**Which pressure brings ScB2 (P6/mmm) to the target transverse speed of sound?**

At which pressure does the transverse speed of sound of ScB2 (P6/mmm) come to 7.68 km/s, within 0.02 km/s? We answer this with PBEsol calculations in VASP. Calculations are only available at the following settings: 0, 5, 10, 15 and 20 GPa.

The starting point is 0 GPa, with a result of 7.36 km/s. A first run at the outermost setting gave a value that was too low. The only way to go from there is toward the other end, so we tried 10 GPa next and got 7.58 km/s. Drawing a straight line through the last two results puts the target at about 14.5 GPa. We run at 15 GPa, the closest setting available, and get 7.67 km/s. That is inside the tolerance for a target of 7.68 km/s, so we stop after three runs.